# Screening films with (100) faces that contain phosphorus by maximum atomic spin moment

Our target is a maximum atomic spin moment of 2.25 μB, within 0.09 μB, among 8 films with (100) faces that contain phosphorus. The maximum atomic spin moment is calculated one crystal at a time with PBEsol in Quantum ESPRESSO. Earlier calculations give us the density of states near the Fermi level of every candidate, listed below.

```
candidate,crystal structure,film,DOS within 0.2 eV of the Fermi level (states/eV per atom)
Mn3AsP2(100),–,"8 Å, As at the surface",0.81
Mn4P3Te(100),–,"10 Å, Te at the surface",0.74
MnP(100),Pnma,5.1 Å,0.71
BaFe2AsP(100),I4mm,3.8 Å,0.77
Mn4AsP3(100),–,"10 Å, As at the surface",0.81
CaCo2P2(100),I4/mmm,5.7 Å,0.51
FeCo2WP2(100),Pmn2_1,3.6 Å,1.03
CaCoNiP2(100),I-4m2,5.7 Å,0.71
```

The choice is guided by earlier results for films with (100) faces that contain phosphorus, in which those with a higher density of states near the Fermi level mostly have a larger maximum atomic spin moment.

Starting with MnP(100), we get 2.10 μB. Too low, so we move to a higher density of states near the Fermi level and try BaFe2AsP(100) (0.77 states/eV per atom), which gives 2.06 μB. BaFe2AsP(100) does not follow the rule of thumb, as its result lies further from the target. So the density of states near the Fermi level alone does not settle it, and we continue. Since the result is below the target, we pick Mn3AsP2(100), with a higher density of states near the Fermi level of 0.81 states/eV per atom. Result: 2.29 μB. That is within the tolerance, so the search is over.